# Finding a crystal with a wanted maximum zone-centre phonon frequency without LO shift among crystals that contain tin

This search goes through 13 crystals that contain tin to find one with a maximum zone-centre phonon frequency without LO shift of 722.61 cm⁻¹, within 20.00 cm⁻¹. The maximum zone-centre phonon frequency without LO shift is calculated with PBE+D3(BJ) in CP2K 2026.2, one candidate at a time. Here is the volume per atom of every candidate, taken from earlier calculations:

<table>
<tr><th>candidate</th><th>volume per atom (Å³)</th></tr>
<tr><td>SnP (rock salt)</td><td>21.42</td></tr>
<tr><td>CuAuSn8 (C222)</td><td>24.92</td></tr>
<tr><td>Sn2SeS3 (P3m1)</td><td>23.25</td></tr>
<tr><td>Sn3N4 (P6_3/m)</td><td>16.95</td></tr>
<tr><td>InSn (NiAs type)</td><td>29.13</td></tr>
<tr><td>CdSnTeSe (Pmm2)</td><td>28.19</td></tr>
<tr><td>KInSn2O6 (P4/mmm)</td><td>13.49</td></tr>
<tr><td>RbKSn2I6 (P4/mmm)</td><td>47.82</td></tr>
<tr><td>GeSn4C3 (P-43m)</td><td>19.28</td></tr>
<tr><td>SnSb (rock salt)</td><td>28.86</td></tr>
<tr><td>Al3Sn (I4/mmm)</td><td>18.88</td></tr>
<tr><td>Sn2N (I4_1/amd)</td><td>18.78</td></tr>
<tr><td>MgZnSn2O6 (R3)</td><td>11.76</td></tr>
</table>

Here a trend helps: among crystals that contain tin, a larger volume per atom mostly goes with a lower maximum zone-centre phonon frequency without LO shift, according to earlier results. This guides which candidate to try next.

The first candidate is Sn2N, and its maximum zone-centre phonon frequency without LO shift comes out as 372.28 cm⁻¹.

This is too low, so a crystal with a smaller volume per atom is taken next: KInSn2O6, with 13.49 Å³. It gives 779.12 cm⁻¹.

That is too high, so next is a crystal with a larger volume per atom: Sn3N4, at 16.95 Å³. It gives 735.94 cm⁻¹.

This is the crystal we were looking for, so the search is finished.